The question is which of 14 crystals of four elements has a maximum zone-centre phonon frequency without LO shift of 191 cm⁻¹, within 20 cm⁻¹. The maximum zone-centre phonon frequency without LO shift is calculated with MACE-MPA-0 in MACE, one candidate at a time. Values of the bulk modulus, known from earlier calculations, are given for each candidate in the table below.

```
candidate	structure	bulk modulus (GPa)
Na2Mn2BiAs	P4mm	25
VWCN	P3m1	343
Ba3Zr2HfO9	Cmmm	153
HfIn2GeO7	Cm	111
Ba2MnCoO6	P4/mmm	82
LiLu4AlTe8	F-43m	32
Al5AsP3N	R3m	97
Ta2Nb2VC5	R3m	333
BeCd5Se3S3	P3m1	49
MgAg2SiSe4	I-4	47
Ti2TaNbC4	P4/mmm	308
CuAu2Pd3Sn2	Pmm2	115
MgAlGaSe4	R3m	39
Al3Ga3As5N	Pmm2	73
```

The choice is guided by earlier results for crystals of four elements: in these, a higher bulk modulus mostly comes with a higher maximum zone-centre phonon frequency without LO shift.

VWCN comes first and gives 473 cm⁻¹. With the result above the target, the search moves to a lower bulk modulus and takes Ba3Zr2HfO9 (153 GPa), which gives 739 cm⁻¹. Against the rule of thumb, the value for Ba3Zr2HfO9 is further from the target than before. The bulk modulus is therefore not all that counts, and further candidates follow. A value that is too high calls for a lower bulk modulus, so Na2Mn2BiAs, whose bulk modulus is 25 GPa, is calculated next, giving 191 cm⁻¹. Na2Mn2BiAs meets the target with 191 cm⁻¹, after three runs.